The aim of this part was to find the strain along [1-100] under uniaxial stress at which the Fermi velocity of Tc (hcp) reached 5.229 ×10⁵ m/s, within 0.020 ×10⁵ m/s. To answer this, calculations were run with PBEsol in VASP. For this question, the available settings were -1.2, 0, +1.2 and +2.4 %, and each run used one of these values.

At 0 %, the first calculation gave 5.174 ×10⁵ m/s.
The value was below the target. Since one run could not show the direction, a second run was made at +1.2 %, which gave 5.062 ×10⁵ m/s.
The last step had gone the wrong way, so the next run was made at -1.2 %, on the other side. It gave 5.232 ×10⁵ m/s.
This was within the tolerance of the target, so the search ended.
From an interpolation between the runs, exactly 5.229 ×10⁵ m/s would be reached at about -1.14 %.